**Search over share of In replaced by Au for a target lattice parameter a in In2O3 (R-3c)**

For In2O3 (R-3c), the goal is a lattice parameter a of 5.504 Å within 0.002 Å, and the share of In replaced by Au that gives it is sought through PBE0 calculations in the unnamed code. Runs are possible at 0, 3.57, 6.25 and 25 % only, so the answer has to be one of these settings.

The first run, at 0 %, gives 5.492 Å. Starting at the edge of the range produced a result that was too low. The search therefore continues on the one remaining side with 6.25 %, for which the calculation gives 5.496 Å. From a linear estimate through the last two runs, the target lies near 18.7 %, so the next run is at 25 %, the closest setting available. It gives 5.508 Å. Since the target of 5.504 Å falls between the results for 6.25 % and 25 %, and no setting lies between these two, no run can meet the tolerance. Setting 25 % gives the closest value, 5.508 Å. Interpolating linearly, the target would be reached at about 18.7 %.